# Finding the biaxial strain in the (001) plane at which TiWC (Pna2_1) reaches a target mean nearest-neighbour distance

Target: a mean nearest-neighbour distance of 2.1069 Å (tolerance 0.0007 Å) for TiWC (Pna2_1), to be reached by adjusting the biaxial strain in the (001) plane. Method MACE-MPA-0, code MACE. The available settings are -0.75, 0, +0.75 and +1.5 %, and runs at any other setting are not possible.

At 0 %, the result is 2.1117 Å.

Stretching a crystal usually moves its atoms apart. With the value too high, −0.75 % is the next setting, and it yields 2.1067 Å.

That meets the target of 2.1069 Å. Search complete.